## PtRu2W (Amm2): the biaxial strain in the (001) plane for a given volume per atom

The task is to find the biaxial strain in the (001) plane at which PtRu2W (Amm2) has a volume per atom of 14.145 Å³, within 0.020 Å³. The calculations use r2SCAN in VASP 6.6.1. Runs are possible only at -3, -2, -1 and 0 %.

The first run, at 0 %, gives 14.596 Å³. So far the value is too high. It is known that stretching a crystal usually gives it more volume. This points to −2 % as the next setting. The result is 14.301 Å³. The linear estimate from the last two runs is about −3.1 %. The next run uses the nearest available setting, −3 %, and gives 14.153 Å³. This is within the tolerance of the target. The search ends with three runs in total.